Aim: find the shear strain between [0001] and [1-100] at which NaCrSe2 (R-3m) has a mean nearest-neighbour distance of 2.6136 Å, within 0.0020 Å. Calculations with PBEsol in GPAW. Settings that can be run are limited to 0, +1.5, +3 and +4.5 %.

The first calculation, at +4.5 %, yields 2.6002 Å. The starting setting was the end of the available range, and its value was too low. The search can move in one direction only. Next: +1.5 %, giving 2.6241 Å. Straight-line estimate: +2.8 %. Next run at the nearest available setting, +3 %. Result 2.6123 Å. That meets the target 2.6136 Å within tolerance. Search stopped after three runs.